To find a crystal among 9 films with (11-20) faces whose net spin moment per atom equals 0.134 μB within 0.030 μB, we calculated the net spin moment per atom candidate by candidate using PBEsol in VASP 6.6.1. For each candidate, the mean nearest-neighbour distance obtained in earlier calculations is given in the table below.

```json
[
  {"candidate": "MnNiTe2(11-20)", "crystal structure": "R-3m", "film": "7.6 Å", "mean nearest-neighbour distance (Å)": 2.5694},
  {"candidate": "MnPdTe2(11-20)", "crystal structure": "P-3m1", "film": "4.1 Å", "mean nearest-neighbour distance (Å)": 2.6278},
  {"candidate": "TiN(11-20)", "crystal structure": "WC type", "film": "7.2 Å", "mean nearest-neighbour distance (Å)": 2.0157},
  {"candidate": "Al3Co(11-20)", "crystal structure": "R-3m", "film": "7.0 Å", "mean nearest-neighbour distance (Å)": 2.4625},
  {"candidate": "CoAg2Sn2(11-20)", "crystal structure": "P-6m2", "film": "4.4 Å", "mean nearest-neighbour distance (Å)": 2.6416},
  {"candidate": "Ti7Se2S5(11-20)", "crystal structure": "–", "film": "11 Å, Se at the surface", "mean nearest-neighbour distance (Å)": 2.4411},
  {"candidate": "MnCrTe2(11-20)", "crystal structure": "P-3m1", "film": "4.1 Å", "mean nearest-neighbour distance (Å)": 2.6746},
  {"candidate": "NiCu(11-20)", "crystal structure": "WC type", "film": "7.4 Å", "mean nearest-neighbour distance (Å)": 2.3842},
  {"candidate": "CoPdO2(11-20)", "crystal structure": "R-3m", "film": "8.4 Å", "mean nearest-neighbour distance (Å)": 1.8823}
]
```

The choice of candidates was guided by earlier results for films with (11-20) faces, in which a larger mean nearest-neighbour distance mostly goes together with a larger net spin moment per atom.

The search started with MnNiTe2(11-20), whose net spin moment per atom comes out as 0.856 μB. As the value lies above the target, the search continued with NiCu(11-20), which has a smaller mean nearest-neighbour distance of 2.3842 Å and gives 0.172 μB. The value exceeds the target, and we therefore selected TiN(11-20), whose mean nearest-neighbour distance of 2.0157 Å is smaller. Its calculation gives 0.120 μB. With agreement within the tolerance, this crystal is the one sought, found after three runs.